At what pressure does the volume per atom of VWO5 (I4mm) come to 15.5 Å³, within 0.1 Å³? This is settled by calculations with PBE in VASP 6.6.1. Calculations are available only at 0, 3, 6 and 12 GPa.

The search starts at 0 GPa, which gives 16.9 Å³. Since pressure lowers the volume per atom and the present value is too high, 3 GPa is the natural next setting. It yields 16.5 Å³.

A straight line through the last two runs reaches the target at about 10.5 GPa. The nearest available setting, 12 GPa, gives 15.5 Å³. This lies within the tolerance, and the search ends after three runs.